We look for the biaxial strain in the (001) plane at which MnHgSeS (Cm) has a maximum atomic spin moment of 4.15 μB. A deviation of up to 0.01 μB is accepted. Each run is a PBEsol calculation with VASP 6.6.1. Runs can be done at 0, +1.5, +3 and +4.5 % and nowhere else. Any answer has to come from one of these settings.

The first run, at +3 %, gives 4.12 μB.

The result lies below the target. A second run at +1.5 % should show the direction. It gives 4.09 μB.

A straight line through the last two runs reaches the target at about +4.5 %. The nearest available setting is +4.5 %, which gives 4.15 μB.

The result falls within the tolerance. The search is done, with three runs in total.